Target: a Debye temperature of 485 K for TiRe (CsCl type), within 10 K, set by share of Re replaced by Fe. Runs use PBEsol in VASP. The accessible settings are limited to 0, 25, 50, 75 and 100 %.

First run: 0 %, with 352 K. The first run used an extreme setting and gave a value that is too low, which leaves settings on one side only. The next is 50 %, giving 437 K. A straight line through the last two runs reaches the target at about 78 %. The nearest available setting, 75 %, gives 491 K. This meets the target within the tolerance, and no further runs are needed.

All runs described above, in order of execution:

| share replaced (%) | elastic Debye temperature (K) |
|---|---|
| 0 | 352 |
| 50 | 437 |
| 75 | 491 |